Finding the thickness of a hydrogen-capped film with (111) faces at which Si (diamond) reaches a target electron affinity

The electron affinity of Si (diamond) is to be brought to 4.00 eV, within 0.02 eV. The required thickness of a hydrogen-capped film with (111) faces is found by runs with LDA, done in SIESTA 5.4.2. No settings other than 6.3, 9.4, 12.6 and 15.7 Å can be used for the runs.

The starting point is 15.7 Å. There, 4.04 eV is found. Too high a value was returned by the first run. That run had been made at an extreme setting. For this reason the remaining candidates all lie on one side, and 9.4 Å is taken next. The result is 3.90 eV.

The target is bracketed by 9.4 Å and 15.7 Å. A setting in between, 12.6 Å, is taken. It gives 3.99 eV. The result is close enough to 4.00 eV, and the search is complete.